### A target density among crystals that contain carbon

We now seek, among 10 crystals that contain carbon, a crystal with a density of 8.2 g/cm³, allowing 0.2 g/cm³. The density is obtained with MACE-MPA-0+D3(BJ) in MACE for one candidate after another.

The following table lists the known mean atomic mass of every candidate.

| candidate | mean atomic mass (u) |
|---|---|
| NaAgCO3 (P6_3/mmc) | 31.8 |
| SiCO4 (P-3m1) | 17.3 |
| CSO (R3m) | 20.0 |
| HfSiC2 (P6_3mc) | 57.6 |
| SeCO (R3m) | 35.7 |
| Ge2CO2 (I-4m2) | 37.9 |
| NbTlC2 (P6_3mc) | 80.3 |
| AgCNO (Cmcm) | 37.5 |
| Na2CO3 (C2/m) | 17.7 |
| Na2C2SN2O (Pm) | 18.3 |

Within crystals that contain carbon, earlier results show a higher mean atomic mass mostly paired with a higher density, and this is what guides the choice here. The first candidate is CSO, whose density comes out as 1.4 g/cm³. Too low. Following the rule of thumb, we choose HfSiC2, whose mean atomic mass of 57.6 u is higher, and find 7.3 g/cm³. The value falls short, so we pick NbTlC2, whose mean atomic mass is higher at 80.3 u. It yields 8.3 g/cm³. Since the result is within the tolerance, the search has found its crystal.